**Searching films with (10-10) faces for a target surface energy**

Among 10 films with (10-10) faces, we seek one whose surface energy equals 0.577 J/m² within 0.080 J/m². The surface energy is computed with PET-OMat-S in UPET 0.3.1, for a single candidate per run.

For each candidate, the mean nearest-neighbour distance is known from previous calculations, as listed here.

| candidate | crystal structure | film | mean nearest-neighbour distance (Å) |
|---|---|---|---|
| TiTa2C3(10-10) | P-3m1 | 10.8 Å | 2.10 |
| GeSn2C(10-10) | P6_3mc | 10.1 Å | 2.34 |
| CrMoN2(10-10) | P6_3/mmc | 7.2 Å | 2.02 |
| AlP(10-10) | wurtzite | 13.4 Å | 2.35 |
| TiMoN2(10-10) | P-3m1 | 7.4 Å | 2.09 |
| Ba2SrPt3Sb3(10-10) | R32 | 6.8 Å | 2.83 |
| Hf3CN2(10-10) | P-3m1 | 5.5 Å | 2.08 |
| AlAs(10-10) | wurtzite | 10.5 Å | 2.44 |
| TiSiC2(10-10) | P6_3mc | 11.1 Å | 1.89 |
| ZnO(10-10) | wurtzite | 11.4 Å | 1.95 |

The choice is guided by earlier results for films with (10-10) faces. In those, crystals with a larger mean nearest-neighbour distance mostly show a lower surface energy.

We start with AlP(10-10) and obtain a surface energy of 0.791 J/m².

The value exceeds the target. A candidate with a larger mean nearest-neighbour distance is AlAs(10-10) (2.44 Å), and its result is 0.632 J/m².

This value matches the target of 0.577 J/m², so the crystal is the one sought, and we stop here.